Our goal is a crystal with an effective hole mass of 0.80 mₑ, allowing 0.04 mₑ either way. There are 15 crystals that contain aluminium to choose from, and each calculation, done with PBEsol in VASP, covers one of them. For each candidate, the band gap is known from earlier calculations and is shown in the table.

```
candidate           band gap (eV)
YAl3P3N (Cm)                1.076
Al2GaIn2As5 (C2)            0.667
Al2BSbAs2 (Imm2)            0.728
KNaAl2Te4 (I422)            1.422
Al2GaInSb4 (Pmm2)           0.440
BaSrTaAlO6 (F-43m)          3.590
ZnAl2Te4 (I-4)              1.545
LiAlO2 (P4_12_12)           4.628
ScAl2In3N6 (C2/m)           1.810
KAlSe2 (C2/c)               2.645
Sc2AlGa3PN5 (P3)            2.281
Al2Te3 (I4_1md)             1.558
ScAlN2 (I4_1/amd)           0.839
Al5B2N7 (R3m)               2.898
YSc4AlInN7 (Cm)             0.593
```

This trend holds for crystals that contain aluminium in earlier results: a larger band gap mostly comes with a larger effective hole mass. It helps us decide which candidate to try.

The first candidate is KNaAl2Te4. Its effective hole mass comes out as 0.53 mₑ. Since the result is too low, Sc2AlGa3PN5 comes next. Its band gap of 2.281 eV is larger. The calculation gives 0.58 mₑ. This is too low, so a crystal with a larger band gap is chosen next: Al5B2N7, with a band gap of 2.898 eV. It gives 0.82 mₑ. That matches the target of 0.80 mₑ, so the search ends with this crystal.